## Choosing the strain along [1-100] under uniaxial stress that gives Ga5As2P3 (R3m) a wanted density

This search concerns Ga5As2P3 (R3m) and its density. The target is 4.538 g/cm³, with a tolerance of 0.006 g/cm³. The setting to vary is the strain along [1-100] under uniaxial stress, and the runs use PET-OMat-S in UPET. We can run calculations at the following settings only: -4.5, -3, -1.5 and 0 %.

At 0 %, the first run gives 4.464 g/cm³. The current value is too low. From physics, stretching a crystal usually lowers its density. The search therefore moves to -3 %. This run gives 4.538 g/cm³. The result lies within the tolerance. The search took two runs in total.